The target is a band gap of 6.04 eV ± 0.10 eV. Among 12 crystals that contain aluminium, candidates are calculated one by one using AM05 (Quantum ESPRESSO 7.5). Crystal structures were relaxed beforehand with PBEsol. The mean atomic mass of each candidate is known beforehand and listed below.

| candidate | mean atomic mass (u) |
|---|---|
| AlGaAg2Te4 (I-4) | 102.9 |
| AlGaAsP (Pm) | 50.7 |
| Al3Sn (I4/mmm) | 49.9 |
| Y5AlAs6 (P-6m2) | 76.8 |
| Mn4Al5Co (P4/mmm) | 41.4 |
| Al4InP5 (R3m) | 37.8 |
| LuAlO3 (I4/mcm) | 50.0 |
| AlGa5N6 (Cm) | 38.3 |
| Al2O3 (R-3c) | 20.4 |
| Al2Ga2GeO8 (C2/m) | 30.3 |
| Al6PtRh4Ir (P4/mmm) | 80.1 |
| Al2GaInN4 (P2/m) | 36.8 |

Previous results for crystals that contain aluminium establish a tendency for the band gap to be smaller where the mean atomic mass is higher. The search makes use of this.

1. The search starts with Al6PtRh4Ir: 0.00 eV.
2. The last value lies below the target. Moving to a lower mean atomic mass, Al2O3 (20.4 u) is calculated, and 6.01 eV is obtained.

This crystal is therefore identified as the one sought, and no further candidates are examined.